Screening of crystals of space group R3c for a target density

The question addressed is which of 12 crystals of space group R3c has a density of 8.519 g/cm³, within 0.100 g/cm³. The density is calculated one candidate at a time with PBEsol in ABINIT 10.8.3. The mean atomic mass of each candidate is already known and is listed below.

```
candidate  mean atomic mass (u)
LiNbO3                    29.57
Au3AsS3                  108.86
GaInO3                    46.51
GaBiS3                    74.98
InBiS3                    84.00
YInO3                     50.34
Au3PS3                   102.58
TiZnO3                    32.25
LuGaO3                    58.54
AlBiS3                    66.43
LuAlO3                    49.99
ScGaO3                    32.54
```

The selection is guided by a trend seen in earlier results for crystals of space group R3c: where the mean atomic mass is higher, the density is mostly higher as well. A first calculation was made for ScGaO3, giving 5.117 g/cm³. Since the result was too low, InBiS3 was chosen next for its higher mean atomic mass of 84.00 u. A value of 5.698 g/cm³ was obtained. To bring the result up, a candidate with a higher mean atomic mass is needed. The next calculation is for Au3AsS3, with a mean atomic mass of 108.86 u, and gives 8.774 g/cm³. According to a straight line through the last two results, a mean atomic mass of about 106.80 u is needed. The nearest remaining candidate, Au3PS3 (102.58 u), gave 8.379 g/cm³. The search has been concluded without a match. On the basis of the results obtained so far and the rule used to guide the search, the wanted crystal is expected to have a mean atomic mass between 102.58 u and 108.86 u, but none of the untried candidates falls in that range. The closest result, 8.379 g/cm³, was obtained for Au3PS3.